A search of crystals of space group Cm for a specified maximum zone-centre phonon frequency without LO shift

From 11 crystals of space group Cm, a crystal is to be identified whose maximum zone-centre phonon frequency without LO shift is 729.71 cm⁻¹, within 30.00 cm⁻¹. The maximum zone-centre phonon frequency without LO shift is obtained one candidate at a time from MACE-MPA-0 calculations in MACE 0.3.16. The mean atomic mass is known for every candidate and is given in the following table.

| candidate | mean atomic mass (u) |
|---|---|
| ZnSiO3 | 28 |
| GaIn3Sb4 | 113 |
| AlGa2In3N6 | 50 |
| ScInO3 | 42 |
| Ge2Sb2Te4Se | 109 |
| YAl2GaO6 | 31 |
| TaVH | 78 |
| ScInSe3 | 79 |
| HfSi2GePb2N8 | 60 |
| Sr2Pb2As3Cl3 | 92 |
| Mg2InAgSe4 | 73 |

Among crystals of space group Cm, the maximum zone-centre phonon frequency without LO shift has in earlier results mostly fallen as the mean atomic mass rises, and the search is guided accordingly.

For AlGa2In3N6, the first candidate, the calculation gives 668.61 cm⁻¹. The result lies below the target. The next choice is therefore ScInO3, whose mean atomic mass of 42 u is lower. Its result is 628.67 cm⁻¹. Against the rule of thumb, the result for ScInO3 lies further from the target. Evidently the mean atomic mass does not account for everything, and the search goes on. To raise the result, the search moves to a lower mean atomic mass: YAl2GaO6, with 31 u, gives 710.47 cm⁻¹. As this agrees with the target value of 729.71 cm⁻¹ within the tolerance, this crystal is the one sought.